This search determines the biaxial strain in the (100) plane that brings the mean nearest-neighbour distance of GaInSe2 (I4/mcm) to 2.566 Å (tolerance 0.002 Å). Each run is an r2SCAN calculation in GPAW 26.7.0. Runs are available only at -4.5, -3, -1.5 and 0 %.

The search starts at 0 %, where the value is 2.617 Å.
Because stretching a crystal usually moves its atoms apart, a value that is too high calls for a move toward -3 %. That run gives 2.584 Å.
A straight line through the last two runs reaches the target at about -4.6 %. The nearest available setting, -4.5 %, gives 2.567 Å.
The result matches the target of 2.566 Å within the tolerance, so the search stops after three runs.